This section finds the strain along [010] under uniaxial stress at which Bi2S3 (Pnma) has an effective electron mass of 0.415 mₑ, within 0.004 mₑ. The runs use PBE+D3(BJ) in GPAW. Runs are available only at -2, -1, 0, +1 and +2 %.

The first run, at +1 %, gives 0.389 mₑ. This is too low. One run does not show which way to go. So a second run is made at +2 %. It gives 0.375 mₑ. A linear estimate from the last two runs puts the target near −0.9 %. The closest available setting is −1 %, which gives 0.418 mₑ. This is within the tolerance. The search ends here.